We search 8 crystals of space group Cm that contain arsenic for a shear modulus of 34.1 GPa, within 0.8 GPa, calculating one candidate at a time with PET-OMAD-S in UPET.

Earlier calculations give the mean nearest-neighbour distance of each candidate:

```
candidate,mean nearest-neighbour distance (Å)
Ga6AsP5,2.359
Al5AsP4,2.375
In4SbAs2P,2.616
Mg6SbAs3,2.677
AlGa6As5N2,2.190
Ga3InSbAs3,2.499
Ga5AsP4,2.361
In5AsP4,2.553
```

Previous work on crystals of space group Cm that contain arsenic shows that their mean nearest-neighbour distances and shear moduli mostly move in opposite directions, which guides the selection. The calculation for Ga6AsP5, the first candidate, gives 44.0 GPa. The result is above the target. We turn to Ga3InSbAs3, whose mean nearest-neighbour distance is larger at 2.499 Å, and obtain 30.1 GPa. The result is below the target. We turn to Al5AsP4, whose mean nearest-neighbour distance is smaller at 2.375 Å, and obtain 41.2 GPa. No crystal meeting the condition was found in three runs. Taken together with the guiding rule, the results narrow the wanted mean nearest-neighbour distance to the interval between 2.375 Å and 2.499 Å. The untried candidates all lie outside it, so the search ends. The closest value obtained was 30.1 GPa, for Ga3InSbAs3.